## Tuning the mean nearest-neighbour distance of ZnGeN2 (Pna2_1) by thickness of a film with (100) faces

This search looks for the thickness of a film with (100) faces giving ZnGeN2 (Pna2_1) a mean nearest-neighbour distance of 1.836 Å, with a tolerance of 0.003 Å. Each run is a PBEsol calculation in Quantum ESPRESSO. For reference, the available settings are 5.5, 8.2, 10.9 and 13.6 Å, and no others.

We begin at 5.5 Å, which gives 1.803 Å. Value too low on the first run, at the limit of the range. With only one side left to try, 10.9 Å is the obvious next step. It returns 1.851 Å. Between 5.5 Å and 10.9 Å the value passes the target, so 8.2 Å is tried next. Result: 1.834 Å. That is within the tolerance of the target, so the search stops here after three runs.